We want to know at which biaxial strain in the (001) plane the in-plane stress of Ba2NbSnO6 (P4/mmm) comes to 2.0 GPa, give or take 0.4 GPa. The calculations were done with MACE-MPA-0 in MACE. Keep in mind that we can run it at -1.5, -0.75, +0.75 and +1.5 %, and at no other setting.

I started at -0.75 %, which gave -2.0 GPa.

Up to now the value is too low. It is known that more stretching needs more tensile stress. Following that, the search moves on to +0.75 %, where the result is 1.8 GPa.

This result is close enough to 2.0 GPa, so no further runs are needed. The search took two runs in total.